The question was at which biaxial strain in the (10-10) plane the strain normal to the plane of ZrMoN2 (R-3m) reached 0.81 %, within 0.20 %. We answered it with PBE calculations in CP2K. The answer had to come from runs at -1.5, -0.75, +0.75 and +1.5 %. Those were the only settings allowed.

We started at +0.75 %. The result was -0.86 %. A crystal that is stretched in a plane usually gets thinner across it. The value so far was too low, so this fixed the side to search. We ran -1.5 % and obtained 1.96 %. From the last two runs, a straight line gave about -0.58 %. We took -0.75 %, the closest available. It gave 0.93 %. The target was 0.81 %, and this result fell within the tolerance. The search ended.